At which thickness of a film with (11-20) faces does the minimum direct gap of CdSiN2 (R3m) come to 0.96 eV, within 0.03 eV? We settle this by calculations with PBEsol in Quantum ESPRESSO. Calculations are available only at the following settings: 4.7, 6.3, 7.8 and 9.4 Å.

Starting at 9.4 Å, the result is 0.44 eV.

The opening run was placed at the edge of the range of settings. Its result fell short of the target, which leaves only the settings on one side to explore. Moving to 7.8 Å gives 0.60 eV.

Since the last step helped but fell short, we take a further step to 6.3 Å, which gives 0.81 eV.

Continuing in the same direction to 4.7 Å gives 0.95 eV, as the previous step had not gone far enough.

With that, the target is met within the tolerance, and the search ends.